For 12 films that contain selenium, the aim was to find one with an electron affinity of 2.9 eV, within 0.1 eV. The electron affinity was obtained one candidate at a time, with PBE0@PBE in GPAW 26.7.0. The crystal structures had been relaxed with PBEsol before these calculations were made. From earlier calculations, the following values of band gap are available for the candidates:

| candidate | crystal structure | film | band gap (eV) |
|---|---|---|---|
| ZnCdSe2(010) | Cm | 6.2 Å | 3.52 |
| Na3SbSe4(001) | I-43m | 18.5 Å | 2.68 |
| CsGaSe3(010) | P2_1/c | 19.2 Å | 3.52 |
| Pb5Te2Se3(100) | C2/m | 6.4 Å | 2.04 |
| Zn3Hg2SeS4(11-20) | – | 8 Å, Se at the surface | 3.08 |
| ZnSe(110) | zinc blende | 12.0 Å | 3.46 |
| BaSeO3(100) | P2_1/m | 8.9 Å | 5.89 |
| Ge3TeSeS(11-20) | P3m1 | 4.0 Å | 2.28 |
| Pb3Te2Se(110) | I4/mmm | 12.7 Å | 1.95 |
| Zn3SeS2(100) | Imm2 | 7.7 Å | 4.20 |
| MgCdSe2(110) | I-42d | 6.4 Å | 3.65 |
| Cd4TeSe3(10-10) | – | 15 Å, Te at the surface | 1.96 |

Earlier results for films that contain selenium show that those with a larger band gap mostly have a smaller electron affinity, and this was used to guide the choice of candidates. A value of 3.7 eV was obtained for Zn3Hg2SeS4(11-20), the first candidate. Too high a result was obtained, and the next candidate, MgCdSe2(110), was picked for its larger band gap of 3.65 eV. Its result is 3.2 eV. A straight line through the last two results puts the target at a band gap of about 3.99 eV. Of the candidates left, Zn3SeS2(100) comes nearest (4.20 eV), and it gave 2.9 eV. This lies within the tolerance, and the search was stopped after three runs, with this crystal as the result.